Which of the crystals that contain tin has the wanted minimum direct gap

Among 12 crystals that contain tin, we look for one with a minimum direct gap of 0.84 eV ± 0.05 eV. Candidates are calculated one by one with SCAN in VASP. The crystal structures were relaxed beforehand with rev-vdW-DF2. The table lists the known mean atomic mass of each candidate.

<table>
<tr><th>candidate</th><th>structure</th><th>mean atomic mass (u)</th></tr>
<tr><td>MgSnO2</td><td>P4mm</td><td>44</td></tr>
<tr><td>GeSnS2</td><td>P2_1/m</td><td>64</td></tr>
<tr><td>SnPS3</td><td>R-3</td><td>49</td></tr>
<tr><td>GeSnSe2</td><td>Pmc2_1</td><td>87</td></tr>
<tr><td>CdSn3O4</td><td>Cm</td><td>67</td></tr>
<tr><td>CaSn3O4</td><td>Cm</td><td>58</td></tr>
<tr><td>Sn6SeO5</td><td>Amm2</td><td>73</td></tr>
<tr><td>SnSe</td><td>Pnma</td><td>99</td></tr>
<tr><td>Mg2CdSnS4</td><td>Pmm2</td><td>51</td></tr>
<tr><td>HfSnS4</td><td>C2/m</td><td>71</td></tr>
<tr><td>GeSnO2</td><td>Cmc2_1</td><td>56</td></tr>
<tr><td>SnPbTeS</td><td>R3m</td><td>121</td></tr>
</table>

The choice uses a trend from earlier results for crystals that contain tin: where the mean atomic mass is higher, the minimum direct gap is mostly smaller.

For CdSn3O4, the first candidate, the minimum direct gap is 1.15 eV. Since the value is too high, the next candidate has a higher mean atomic mass: HfSnS4, with 71 u. Result: 0.81 eV. That is the crystal we were looking for, found after two runs.